Shear modulus across crystals that contain aluminium and choice of a crystal with the wanted value

Calculations with PBEsol (VASP 6.6.1) were run on one candidate after the other to find which of 8 crystals that contain aluminium has a shear modulus of 37.0 GPa, with a tolerance of 2.0 GPa.

For reference, the table below lists the formation energy of all candidates, taken from earlier calculations.

| candidate | structure | formation energy (eV/atom) |
|---|---|---|
| Al2Ga2SbAs3 | Pmm2 | −0.2877 |
| AlP | zinc blende | −0.5748 |
| AlRh2W | P4/mmm | −0.6242 |
| Al3PN2 | Cmc2_1 | −1.0838 |
| Al5As4P | I-4m2 | −0.4575 |
| AlIn2AsP2 | I-4m2 | −0.2986 |
| Al3In2AsP4 | Imm2 | −0.4023 |
| LaAl3Pd2 | P6/mmm | −0.8451 |

The choice of candidates was guided by earlier results for crystals that contain aluminium, in which those with a higher formation energy mostly show a lower shear modulus.

For Al3PN2, the first candidate, the result is 79.1 GPa. The value lies above the target. The search therefore moves to LaAl3Pd2, whose formation energy of −0.8451 eV/atom is higher, and obtains 57.8 GPa. From a straight line through the two most recent results, the target corresponds to a formation energy of roughly −0.6120 eV/atom. The nearest remaining candidate, AlRh2W (−0.6242 eV/atom), gives 149.0 GPa. This step, to AlRh2W, took the result away from the target despite the rule of thumb, and the formation energy is therefore not all that matters. As the value is above the target, Al2Ga2SbAs3 is chosen next for its higher formation energy of −0.2877 eV/atom, and it gives 37.6 GPa. This matches 37.0 GPa within the tolerance, and the search ends with this crystal.